**Setting the volume per atom of LaFeBi2O6 (R3) by varying the pressure**

The aim is a volume per atom of 13.621 Å³ for LaFeBi2O6 (R3), within 0.100 Å³. The pressure required is searched for with PBEsol in VASP 6.6.1. No settings other than 0, 5, 10, 15 and 20 GPa were considered in the runs.

At 0 GPa, the first run yields 14.689 Å³. It is known that pressure lowers the volume per atom. As the current value is too high, 5 GPa is run next and gives 13.922 Å³. The direction was correct, though the target was not yet reached. At 15 GPa, further along, 12.890 Å³ is obtained. Linear estimation from the last two results gives about 7.9 GPa. At 10 GPa, the nearest setting available, 13.336 Å³ is obtained. The target of 13.621 Å³ falls between the results for 5 GPa and 10 GPa, which are adjacent settings, yet neither result is within the tolerance. 10 GPa comes closest, at 13.336 Å³. A straight line between the two results gives about 7.6 GPa.